Goal: which of 12 crystals of four elements has a minimum direct gap of 1.39 eV, within 0.10 eV? Minimum direct gap calculated one candidate at a time, with LDA in CP2K.

Known from earlier runs: the mean nearest-neighbour distance of each candidate. See the table.

| candidate | structure | mean nearest-neighbour distance (Å) |
|---|---|---|
| Si2SnCO8 | P-4m2 | 1.5203 |
| In4TeSe2S | R3m | 2.6483 |
| ZrTiPb2O6 | P4mm | 2.0453 |
| Al2GaInSb4 | Cm | 2.6478 |
| Zn2GaCuS4 | I-42m | 2.2675 |
| Y2GaInN4 | Pm | 2.0680 |
| BiSb3Te3S3 | Cm | 2.8494 |
| K2CdSe2O6 | R-3m | 1.9470 |
| GaB5P2N4 | Cm | 1.5626 |
| Al2GaInS6 | R3 | 2.3813 |
| B3SbAsP | P3m1 | 2.0197 |
| Al4TeSe2S | P3m1 | 2.4546 |

Among crystals of four elements, earlier results link a larger mean nearest-neighbour distance to a smaller minimum direct gap in most cases. The choice follows this. First calculation, K2CdSe2O6: 3.94 eV. The value is too high. With a larger mean nearest-neighbour distance of 2.8494 Å, BiSb3Te3S3 is next and gives 0.29 eV. Linear estimate for mean nearest-neighbour distance: 2.5774 Å. Al2GaInSb4 is closest among those left, with 2.6478 Å. Value 0.47 eV. Too low a result points to a smaller mean nearest-neighbour distance, and Al2GaInS6, at 2.3813 Å, is calculated next, yielding 1.75 eV. Linear estimate: mean nearest-neighbour distance near 2.4563 Å. Nearest remaining candidate is Al4TeSe2S, at 2.4546 Å. Got 1.33 eV. This is the crystal we were looking for. The search ends.